Screening films with (110) faces by electron affinity

Among 9 films with (110) faces, I looked for one with an electron affinity of 2.5 eV to within 0.1 eV, running r2SCAN in the unnamed plane-wave code on one candidate after the other. Before these calculations, the structures had been relaxed with PBE.

Here is the band gap of each candidate, taken from earlier calculations:

```
candidate          crystal structure                    film  band gap (eV)
Si2GeC(110)                   Pmc2_1                  15.1 Å           0.79
Na5La3Sm2O10(110)                  –  8 Å, Sm at the surface           1.01
Sn4PbTe4Se(110)                 I4mm                   6.4 Å           0.74
Pb6Te2SeS3(110)                 P2/m                  11.5 Å           0.74
ReMoTe2S2(110)                  Imm2                  10.2 Å           0.23
TiTaO4(110)                   I4_1md                   9.5 Å           0.29
Na5La3Dy2O10(110)                  –  8 Å, Dy at the surface           1.36
K2MgMnF6(110)                   C2/m                  12.4 Å           3.08
MgZnSe2(110)                  P4/mmm                  10.9 Å           0.21
```

In earlier results for films with (110) faces, the band gap and the electron affinity mostly move in opposite directions. A larger band gap therefore points to a smaller electron affinity, and that guides the choice.

First up is Pb6Te2SeS3(110). Its electron affinity comes out at 4.1 eV.

The last result lies above the target. Going to a larger band gap, the choice is Na5La3Dy2O10(110) with 1.36 eV, giving 1.7 eV.

A straight line through the last two results puts the target at a band gap of about 1.15 eV. Of the remaining candidates, Na5La3Sm2O10(110) comes closest with 1.01 eV, and it gives 2.5 eV.

That is within the tolerance, so this crystal is the one being looked for.